Picking a crystal by maximum zone-centre phonon frequency without LO shift from among crystals of space group Immm

Which of these 14 crystals of space group Immm has a maximum zone-centre phonon frequency without LO shift of 366.24 cm⁻¹? We accept anything within 20.00 cm⁻¹ and check candidates one by one with PET-MAD-S 1.6 calculations in UPET. The table below gives the mean atomic mass of each candidate, which we know in advance.

\begin{tabular}{lr}
\hline
candidate & mean atomic mass (u) \\
\hline
Hf2VCN2 & 75 \\
Nb3CN2 & 53 \\
SnPb2Se3 & 128 \\
MgPb2SeS2 & 97 \\
Ba2SrS3 & 76 \\
ZrTi4N5 & 35 \\
NbV2CN2 & 39 \\
VMo3 & 85 \\
Na2NiO2 & 27 \\
Ge3Se2S & 68 \\
HfTi4N5 & 44 \\
Cd7Se5S2 & 89 \\
Sc6InN7 & 34 \\
TaNb2P3 & 77 \\
\hline
\end{tabular}

We can use a trend from earlier results: among crystals of space group Immm, when the mean atomic mass goes up, the maximum zone-centre phonon frequency without LO shift mostly goes down. So when the maximum zone-centre phonon frequency without LO shift should be lower, we pick a candidate whose mean atomic mass is higher.

We begin with Nb3CN2. The calculation gives 646.04 cm⁻¹.

The result exceeds the target, so a higher mean atomic mass is needed. Cd7Se5S2 has 89 u and gives 231.90 cm⁻¹.

A straight line through the two latest results crosses the target at a mean atomic mass of about 77 u. So we pick TaNb2P3, with 77 u, and get 403.91 cm⁻¹.

The result exceeds the target. The next choice, VMo3, has a higher mean atomic mass of 85 u and gives 249.63 cm⁻¹.

One thing to write down before we move on: this search finished without a hit. The rule we searched by and the numbers so far both point to a mean atomic mass between 77 u and 85 u, yet none of the candidates left untried has one in that range. Of everything we ran, TaNb2P3 came closest, at 403.91 cm⁻¹.